**A target change in volume per atom among lanthanum-doped crystals that contain oxygen**

The target is a change in volume per atom of 3.191 %, with a tolerance of 0.200 %. We compute candidates from 11 lanthanum-doped crystals that contain oxygen one after the other, using PBEsol in VASP. Before the search starts, we list the distance to the site's neighbours of each candidate from earlier calculations.

| candidate | crystal structure | defect | mean distance to neighbours (Å) |
|---|---|---|---|
| Sc2Si2O7 | Fd-3m | La-doped, cell of 44 atoms | 2.2686 |
| Ba2SiO4 | Pnma | La-doped, cell of 28 atoms | 2.4193 |
| Ba2CaWO6 | I4/m | La-doped, cell of 30 atoms | 2.8998 |
| BaSrNiWO6 | F-43m | La-doped, cell of 40 atoms | 2.7310 |
| YAlO3 | Imma | La-doped, cell of 40 atoms | 2.4180 |
| Zr2HfTiO8 | I-4 | La-doped, cell of 48 atoms | 2.3433 |
| Ba2ZrTiO6 | Fm-3m | La-doped, cell of 40 atoms | 2.7885 |
| YTaO4 | P2/c | La-doped, cell of 24 atoms | 2.4489 |
| ZrHf2TiO8 | I-4 | La-doped, cell of 48 atoms | 2.3391 |
| CaIn2O4 | spinel | La-doped, cell of 28 atoms | 2.2718 |
| BaSrZrHfO6 | P4/mmm | La-doped, cell of 40 atoms | 2.2556 |

Among lanthanum-doped crystals that contain oxygen, a larger distance to the site's neighbours has mostly gone together with a smaller change in volume per atom in earlier results, and the search makes use of this. We begin with La-doped Ba2ZrTiO6 and find -0.593 %. Too low. Next comes La-doped CaIn2O4, with a smaller distance to the site's neighbours of 2.2718 Å. We obtain 2.580 %. This is too low, so we take a crystal with a smaller distance to the site's neighbours next: La-doped BaSrZrHfO6, whose distance to the site's neighbours is 2.2556 Å. It gives 3.656 %. Too high. Next comes La-doped Sc2Si2O7, with a larger distance to the site's neighbours of 2.2686 Å. We obtain 3.313 %. With its value inside the tolerance around the target of 3.191 %, this crystal completes the search after four runs.